This page tracks a search for the share of Se replaced by S that brings the density of Tl3AsSe3 (R3m) to 6.51 g/cm³ within 0.01 g/cm³, with each run done in MACE at the MACE-MPA-0 level. Because runs can only be done at 0, 33.3, 66.7 and 100 %, the question has to be settled at one of these settings.

A first run at 33.3 % comes out at 6.68 g/cm³.

The value is too high, and one run cannot show which direction helps, so we add a run at 66.7 %, giving 6.55 g/cm³.

The change was in the right direction but not large enough, so the next run at 100 % goes further and gives 6.48 g/cm³.

The target of 6.51 g/cm³ lies between the results for 66.7 % and 100 %, two neighbouring settings, and neither is close enough to count. The search therefore ends with 100 % as the closest setting, at 6.48 g/cm³. Linear interpolation between the two results suggests the target would be reached at about 86 %.